The question is at which strain along [001] under uniaxial stress the birefringence of SiO2 (I4_1/amd) reaches 0.005, within 0.001. It is answered by PBEsol calculations in VASP. Runs can be performed at the following settings only: -2, -1, 0, +1 and +2 %.

At 0 %, a value of 0.019 is found in the first run. The result is too high, and the direction cannot be told from a single run. At -2 %, 0.005 is then found. The target of 0.005 is reached within the tolerance. No further settings were tried.